Selecting from crystals of space group Fmm2 by mean nearest-neighbour distance

This workflow searches 12 crystals of space group Fmm2 for one whose mean nearest-neighbour distance equals 2.589 Å to within 0.030 Å, calculating candidates one after another with PBEsol in the unnamed code.

For all candidates the mean atomic mass is known in advance, as the following table shows.

```
candidate      mean atomic mass (u)
Pd7RhMo                       104.9
Cs2PtI3F3                      99.8
Cs2PtCl3F3                     69.4
Al6Ag2AsP3Te4                  66.0
Cs2PtBr3F3                     84.2
TiTa3Si2                      107.8
La3Eu3Ga2O10                   65.1
AlB3As2P2                      33.9
Cs2InAgBr3Cl3                  83.5
Zr2HfSnS2O6                    53.3
Zn2AlAgSe2S2                   61.0
LuVIn                         113.6
```

Since, among crystals of space group Fmm2, the mean nearest-neighbour distance has mostly been larger where the mean atomic mass is higher, the workflow takes this into account when choosing the next candidate.

For Cs2PtBr3F3, the first crystal calculated, the mean nearest-neighbour distance is 2.459 Å.

Since the result lies below the target, a crystal with a higher mean atomic mass is taken next: Cs2PtI3F3, at 99.8 u, which gives 2.470 Å.

The result falls short of the target, so the search moves to TiTa3Si2, whose mean atomic mass of 107.8 u is higher. It gives 2.576 Å.

With this value the crystal meets the requirement, and no further candidates need to be calculated.